### Search for the biaxial strain in the (0001) plane at which SiS2 (CdI2 type) reaches a target volume per atom

This section describes a search for the biaxial strain in the (0001) plane that brings the volume per atom of SiS2 (CdI2 type) to 18.3 Å³, with a tolerance of 0.1 Å³. All runs use LDA in SIESTA. No setting other than -1.5, 0, +1.5 and +3 % can be used in a run.

At 0 %, a value of 17.5 Å³ is obtained in the first run. Because stretching a crystal usually gives it more volume and the current value is too low, +3 % is chosen for the next run. It yields 18.2 Å³. This is within the tolerance around the target of 18.3 Å³, and the search is ended after two runs.